To find where the mean nearest-neighbour distance of Ag (fcc) equals 2.87 Å within 0.01 Å, we vary the pressure and calculate each setting with PBEsol in the unnamed code. We compute this quantity only at 0, 5, 10, 15 and 20 GPa.

The first run, at 10 GPa, gives 2.80 Å. With the current value too low, we turn to 0 GPa, because pressure usually brings the atoms closer together. This run yields 2.87 Å. This result lies within the tolerance, and the search ends.